Question: at which biaxial strain in the (0001) plane does the mean nearest-neighbour distance of SrZnCdAs2 (P3m1) reach 2.7490 Å, within 0.0030 Å? Calculations with PBEsol in the unnamed code answer it. Runs are available only at 0, +1, +2 and +3 %.

The first run is at 0 %. It gives 2.7218 Å. So far the value is too low. The search moves to +2 % because stretching a crystal usually moves its atoms apart. Result: 2.7555 Å. The runs at 0 % and +2 % are on either side of the target. The next one is at +1 % and gives 2.7395 Å. No setting meets the target. The target of 2.7490 Å lies between the results for +1 % and +2 %, but neither is within the tolerance. The closest is +2 %, with 2.7555 Å. A straight line between the two results reaches 2.7490 Å at about +1.6 %.